Calculations with SevenNet-l3i5 in SevenNet 0.13.0 show at which pressure the density of Al (fcc) comes to 2.86 g/cm³, within 0.02 g/cm³. We can compute results at 0, 4, 8, 12 and 16 GPa, and at no other setting.

A first run at 8 GPa gives 2.96 g/cm³.
The current result is too high. Because pressure raises the density, the search turned to 0 GPa, which gave 2.72 g/cm³.
A linear estimate from the last two runs points to about 4.7 GPa. We run the closest setting, 4 GPa, and get 2.85 g/cm³.
The value falls within the tolerance. The search took three runs in all.